# Target elastic constant C11 among crystals of space group P4/mmm

Target: an elastic constant C11 of 200.0 GPa, within 6.0 GPa, among 8 crystals of space group P4/mmm. Each candidate is calculated in turn with BEEF-vdW in VASP 6.6.1.

The table lists the formation energy of the candidates, taken from earlier calculations.

```
candidate  formation energy (eV/atom)
Ca6SiGeO2                      −1.545
TiAl                           −0.417
TaPd                           −0.226
AlGaIr2                        −0.658
Ti3Pd5                         −0.563
BaYSe2F                        −2.630
Hf3Pd5                         −0.746
Y2Sc2O                         −1.161
```

Among crystals of space group P4/mmm, a higher formation energy has mostly gone with a higher elastic constant C11 in earlier results. The search uses this as a guide. The elastic constant C11 of AlGaIr2, the first candidate, comes out as 272.0 GPa. Since the value exceeds the target, Y2Sc2O follows, with a lower formation energy (−1.161 eV/atom) and a result of 98.4 GPa. A straight line through the last two points meets the target at a formation energy of about −0.867 eV/atom, so Hf3Pd5 (−0.746 eV/atom) is next. It gives 194.9 GPa. This is within tolerance of the target, 200.0 GPa, so this crystal is the one sought. The search took three runs.